From 8 crystals of space group P3m1, a crystal is to be identified whose mean nearest-neighbour distance is 2.28 Å, within 0.02 Å. The mean nearest-neighbour distance is obtained one candidate at a time from PBEsol calculations in VASP. The candidates are listed below together with their known mean atomic mass.

| candidate | mean atomic mass (u) |
|---|---|
| Ti2Nb3CrN6 | 42.54 |
| MgCdCuO3 | 41.38 |
| Ag2ICl | 94.52 |
| Ga6As3P2N | 59.92 |
| Si3Sn5 | 84.73 |
| GdYO3 | 58.83 |
| Sn2PbTe2Se | 129.80 |
| Ge2SnPb4C3 | 112.88 |

Among crystals of space group P3m1, a higher mean atomic mass has in earlier results mostly gone with a larger mean nearest-neighbour distance, and the search is guided accordingly.

For Sn2PbTe2Se, the first candidate, the calculation gives 3.06 Å. The result lies above the target. The next choice is therefore GdYO3, whose mean atomic mass of 58.83 u is lower. Its result is 2.28 Å. This crystal is therefore the one sought, and the search ends.